Locating the pressure at which CuS (P4_2/mmc) reached the desired maximum zone-centre phonon frequency without LO shift

The question was at which pressure the maximum zone-centre phonon frequency without LO shift of CuS (P4_2/mmc) would reach 451.42 cm⁻¹, within 4.00 cm⁻¹. Calculations with PET-MAD-S 1.6 in UPET were used to answer it. No settings other than 0, 5, 10 and 20 GPa could be used for the runs.

The search began at 0 GPa, where the value came out at 370.73 cm⁻¹.
The opening run sat at the limit of the available settings and fell short of the target. With every remaining setting lying on one side, 10 GPa followed and gave 405.29 cm⁻¹.
A straight line through the two most recent runs met the target at roughly 23.3 GPa. Since 20 GPa was the nearest available setting, it was taken next. It gave 449.64 cm⁻¹.
This met the target: at 20 GPa, the value was 449.64 cm⁻¹, after three runs in all.